Tuning CaSi2 (R-3m) to a set density through the share of Si replaced by Ge

Question: at which share of Si replaced by Ge does the density of CaSi2 (R-3m) reach 3.106 g/cm³, within 0.090 g/cm³? Calculations with PET-OMat-S in UPET answer it. Runs are available only at 0, 37.5, 50, 87.5 and 100 %.

The first run is at 87.5 %. It gives 3.972 g/cm³. Too high. A second run at 100 % shows which way to go. It gives 4.177 g/cm³. A linear estimate from the last two runs puts the target at about 35 %. The next run is at 37.5 %, the nearest setting. Result: 3.083 g/cm³. This meets the target of 3.106 g/cm³. No further runs.